Exercise: screening crystals of four elements for a target volume per atom

Problem: which of 11 crystals of four elements has a volume per atom of 25.707 Å³, within 0.700 Å³? We calculate the volume per atom one candidate at a time, with r2SCAN in VASP.

The mean atomic mass of each candidate is already known. It is listed below.

```
candidate,mean atomic mass (u)
LaAl2GaSb4 (Cm),93.7
GaInSbAs (P4mm),95.3
MgZn6CdO8 (Cm),41.1
HfTa2NbC4 (R3m),85.2
Sr4WMoO8 (Cmmm),54.2
Co2NiRuSi8 (R3m),41.9
Li2BiSbTe4 (Pmma),106.9
CuAg2AsS4 (Ama2),60.3
MgIn2SnAs4 (Aem2),84.0
VIn2PO8 (Amm2),36.6
Lu2NbAlO7 (Cm),52.9
```

Earlier results for crystals of four elements show a trend. Those with a higher mean atomic mass mostly have a larger volume per atom. We use this to guide the choice.

The search begins with HfTa2NbC4, which gives 11.458 Å³.

Too low. Next comes Li2BiSbTe4, with a higher mean atomic mass of 106.9 u. It yields 29.432 Å³.

From the last two points, a straight line predicts a mean atomic mass of roughly 102.4 u. The nearest remaining crystal is GaInSbAs, with 95.3 u. It yields 26.005 Å³.

This lies within the tolerance. The search therefore stops at this crystal.